At which pressure does the volume per atom of Al4C3 (R-3m) reach 11.14 Å³, within 0.03 Å³? We answer this with calculations using PET-OMat-S in UPET 0.3.1. For this question, the runs are limited to 0, 2, 4 and 8 GPa. Other settings cannot be computed here.

For a start, we try 0 GPa, which gives 11.66 Å³. The value so far is too high. Since pressure lowers the volume per atom, the next run uses 4 GPa, and it gives 11.37 Å³. Following a straight line through the last two runs, the target should be at about 7.2 GPa. So we try 8 GPa, the nearest available setting, and get 11.12 Å³. This falls within the tolerance, so the search is finished.